## Al2GaN3 (I4/mmm): the strain along [100] under uniaxial stress that gives a wanted minimum direct gap

Using GPAW 26.7.0 and HSE06@PBE, we sought the strain along [100] under uniaxial stress at which the minimum direct gap of Al2GaN3 (I4/mmm) comes to 4.2 eV, with a tolerance of 0.1 eV. The geometries come from an earlier PBEsol relaxation. The calculations are limited to 0, +1, +2 and +3 %.

At 0 %, the starting value is 4.8 eV. With the first run at an extreme setting and its value too high, the search can only continue to one side. +1 % gives 4.6 eV.

A linear estimate from the last two runs puts the target at about +3.0 %, so we run the closest setting, +3 %, and get 4.2 eV. This lies close enough to the target of 4.2 eV, and the search is complete after three runs.